Target: an in-plane stress of 0.6 GPa for Tl2Te5 (I4/m), within 0.1 GPa. To get there, the biaxial strain in the (110) plane is changed and each run is calculated in GPAW with PBEsol. The available settings are -1.6, -0.8, +0.8 and +1.6 %, and no others can be run.

Beginning with -1.6 %, the value comes out at -0.9 GPa. More stretching needs more tensile stress. With the value too low, that points to +0.8 % as the next setting. Result: 0.4 GPa. The last step went the right way but not far enough. Further on, at +1.6 %, the value is 0.7 GPa. Target reached, and the search ends after three runs.